## Progress report: biaxial strain in the (001) plane and the minimum direct gap of CdGeH2O4 (Pm)

This part concerns CdGeH2O4 (Pm). Using HSE06@PBE calculations in GPAW 26.7.0, I search for the biaxial strain in the (001) plane at which its minimum direct gap is 3.24 eV, give or take 0.01 eV. The starting point was a set of structures relaxed earlier with PBEsol. Runs are possible only at -3, -2, -1 and 0 %, so the answer has to come from these settings.

I started at 0 %, which gives 3.21 eV. First run: extreme setting, value too low. Remaining settings lie on one side. Run at -2 % gives 3.27 eV.

Drawing a straight line through the last two results, I estimate the target at roughly -1.0 %. I ran the closest available setting, -1 %, and got 3.24 eV. With that, the target of 3.24 eV is met within the tolerance, after three runs in total.

For reference, here are the runs from this report in the order in which I carried them out.

| strain (%) | minimum direct gap (eV) |
|---|---|
| 0 | 3.21 |
| -2 | 3.27 |
| -1 | 3.24 |